**Finding the isotropic strain at which KZnF3 (cubic perovskite) reaches a given energy above the undeformed crystal**

We want to find the isotropic strain that brings the energy above the undeformed crystal of KZnF3 (cubic perovskite) to 4.0 meV/atom, with a tolerance of 1.0 meV/atom, using PBEsol calculations in the unnamed code. In this exercise the calculations can be carried out only at the settings +0.6, +1.2, +1.8, +2.4 and +3 %, so the answer must be chosen from among these values.

We begin at +1.8 % and obtain 9.0 meV/atom. So far the value is too high. Since the energy rises as the crystal is deformed further, the next setting should lie on the side that corrects this, and we therefore try +0.6 %, which gives 1.1 meV/atom. The results at +0.6 % and +1.8 % bracket the target, so we choose +1.2 % between them. This gives 4.1 meV/atom. This is within the tolerance of the target, so the search ends here.